Which of 12 sheets that contain hafnium has an ionisation energy of 6.38 eV, within 0.05 eV, is examined here with HSE06@PBE in GPAW 26.7.0, the ionisation energy being calculated for one candidate at a time. The geometries used here had been obtained beforehand by relaxation with r2SCAN+D3(BJ).

As a starting point, the band gap of each candidate, as determined in earlier calculations, is shown below.

| candidate | form | band gap (eV) |
|---|---|---|
| ZrHfSe4 | 2 layers | 1.29 |
| ZrHf3Se8 | single layer | 1.38 |
| HfSn3S8 | single layer | 1.85 |
| Hf4Se3S5 | 2 layers | 1.69 |
| HfSe2 | 4 layers | 1.30 |
| Hf2SnS6 | single layer | 1.97 |
| HfPtS4 | 2 layers | 1.63 |
| ZrHf4Se10 | single layer | 1.40 |
| ZrHf3Se3S5 | 2 layers | 1.54 |
| ZrHfSn2S8 | single layer | 2.25 |
| ZrHf2Se5S | single layer | 1.50 |
| Zr2Hf3S10 | single layer | 2.20 |

Earlier results for sheets that contain hafnium show that those with a larger band gap mostly have a higher ionisation energy. This trend was used to guide the choice of candidates.

For ZrHf4Se10, the first crystal calculated, the ionisation energy comes out as 5.99 eV.

This result is too low, so a crystal with a larger band gap is taken next: HfPtS4, with a band gap of 1.63 eV. It gives 6.66 eV.

A linear estimate from the two most recent results suggests a band gap of roughly 1.53 eV. The closest candidate left is ZrHf3Se3S5, at 1.54 eV, which yields 6.38 eV.

This crystal is therefore the one that was sought, and the search was concluded after three runs.